Search among crystals with the half-Heusler structure for a chosen band gap

Which of 13 crystals with the half-Heusler structure has a band gap of 1.31 eV, within 0.20 eV? The band gap is calculated for one candidate at a time with HSE06 in VASP. The crystal structures had been relaxed with PBEsol before these calculations. The mean atomic mass is available for all candidates before the search. The list follows.

| candidate | mean atomic mass (u) |
|---|---|
| HfNiSn | 119 |
| TiRuTe | 92 |
| HfPdPb | 164 |
| HfPdSi | 104 |
| CaHF | 20 |
| YNiSb | 90 |
| KNaSe | 47 |
| YNiBi | 119 |
| LiAlSn | 51 |
| LiMgP | 21 |
| TiCoP | 46 |
| SrHF | 36 |
| TiNiSn | 75 |

Earlier results for crystals with the half-Heusler structure show that a higher mean atomic mass mostly goes with a smaller band gap. This guides the choice of candidates.

The first run is for SrHF. Its band gap is 5.90 eV. This is too high. A crystal with a higher mean atomic mass is next: HfNiSn, with 119 u. It gives 0.50 eV. A linear estimate from the last two results gives a mean atomic mass of about 107 u. The closest remaining candidate is HfPdSi, at 104 u. The result is 0.99 eV. A straight line through the last two results puts the target at a mean atomic mass of about 94 u. Of the candidates left, TiRuTe comes nearest, with 92 u. It gives 1.70 eV. This search ends with no crystal found. It used four runs. The wanted mean atomic mass is expected between 92 u and 104 u, based on the results and the search rule. The candidates not yet computed all fall outside that range. The best result is 0.99 eV, obtained for HfPdSi.